### Identifying a crystal among crystals of space group Imm2 that contain phosphorus with a required band gap

The aim is to find, among 8 crystals of space group Imm2 that contain phosphorus, a crystal whose band gap is 0.884 eV to within 0.040 eV. Candidates are calculated one after another using PBEsol in GPAW 26.7.0. The geometries were not optimised in these runs but taken from relaxations performed with r2SCAN. For all candidates, the mean atomic mass is available in advance, as follows.

| candidate | mean atomic mass (u) |
|---|---|
| Al3SbAsP | 51 |
| AlGa2In2P5 | 55 |
| Al2InAsP2 | 51 |
| B3SbAsP | 43 |
| Al2GaAsP2 | 43 |
| Ga3SbAsP | 73 |
| Ga3As2P | 65 |
| GaIn2SbP2 | 81 |

For crystals of space group Imm2 that contain phosphorus, previous results indicate that the band gap is mostly smaller where the mean atomic mass is higher. The choice of candidates is guided accordingly.

For the first candidate, AlGa2In2P5, the band gap comes out as 1.224 eV. The value lies above the target. Moving to a higher mean atomic mass, the next choice is Ga3As2P (mean atomic mass: 65 u), with the result 0.867 eV. This candidate satisfies the target within the tolerance, which completes the search after two runs.